### Tuning the density of Mo2TeS3 (P3m1) by biaxial strain in the (0001) plane

The aim was to find the biaxial strain in the (0001) plane at which Mo2TeS3 (P3m1) attained a density of 6.598 g/cm³ within 0.020 g/cm³. Calculations were performed with PBE+D3(BJ) in VASP 6.6.1. Only the settings -4.5, -3, -1.5 and 0 % were available for the calculations.

The search began at 0 %, which gave 6.131 g/cm³.
The next step followed from the fact that stretching a crystal usually lowers its density. Given that the value so far was too low, −1.5 % was evaluated and produced 6.285 g/cm³.
A linear estimate from the last two runs placed the target near −4.5 %. The run at −4.5 %, the closest available setting, yielded 6.609 g/cm³.
This value fell within the tolerance, so the search was concluded after three runs.

All runs described above are listed below in the order in which they were carried out.

| strain (%) | density (g/cm³) |
|---|---|
| 0 | 6.131 |
| −1.5 | 6.285 |
| −4.5 | 6.609 |